SnS2 (CdI2 type): share of S replaced by Se required for a given mean nearest-neighbour distance

We seek the share of S replaced by Se that brings the mean nearest-neighbour distance of SnS2 (CdI2 type) to 2.6802 Å, within 0.0080 Å, using rVV10 calculations in the unnamed plane-wave code. Runs can be made only at 0, 12.5, 50, 87.5 and 100 %.

The first run is at 0 % and gives 2.6240 Å. Since the first run already sat at an end of the range and came out too low, every remaining candidate lies on one side of it. Next: 12.5 %. Result: 2.6372 Å.

Estimate (straight line, last two runs): 53 %. Available setting closest to it: 50 %, with 2.6853 Å. The target is 2.6802 Å, and this result is within the tolerance. Total: three runs.